**Searching sheets that contain selenium for a wanted electron affinity**

Here the search runs over crystals, not settings: 10 sheets that contain selenium, each calculated in turn with r2SCAN in VASP, until one has an electron affinity of 4.5 eV within 0.1 eV. The structures used here come from an earlier relaxation with PBE+D3(BJ), a different method. From earlier calculations we already know the band gap for each candidate:

| candidate | form | band gap (eV) |
|---|---|---|
| HfSe2 | 2 layers | 0.749 |
| Sb2Se3 | 4 layers | 0.940 |
| WMoTeSe3 | 2 layers | 1.002 |
| Ga4TeSe3 | 2 layers | 1.562 |
| MoSe2 | 5 layers | 0.933 |
| Hf2TiSe6 | single layer | 0.219 |
| ZrSe2 | 2 layers | 0.577 |
| GeSn2Se6 | 2 layers | 0.612 |
| Bi2TeSe2 | 3 layers | 0.910 |
| InSe | parallel, Se over a hollow | 1.435 |

Earlier results for sheets that contain selenium show that those with a larger band gap mostly have a smaller electron affinity. We use this to guide the choice. First comes GeSn2Se6: 5.5 eV. The result is above the target, so we move to a larger band gap. The crystal InSe, at 1.435 eV, gives 4.5 eV. That matches 4.5 eV closely enough, and we have found our crystal.